The aim here is to find the biaxial strain in the (0001) plane at which GaAlN2 (R-3m) has a band gap of 4.091 eV, within 0.030 eV. The calculations use GLLB-SC in GPAW 26.7.0. For the structures, we relied on a prior relaxation with PBEsol. Keep in mind that results exist only at -2, -1, 0, +1 and +2 %.

The search begins at 0 %, with a result of 4.287 eV. Too high so far. To see which way the value moves, we add a run at +2 %, which gives 3.839 eV. A linear estimate from the last two runs points to about +0.9 %. We use +1 %, the closest setting available, and get 4.074 eV. That result is within the tolerance, which ends the search.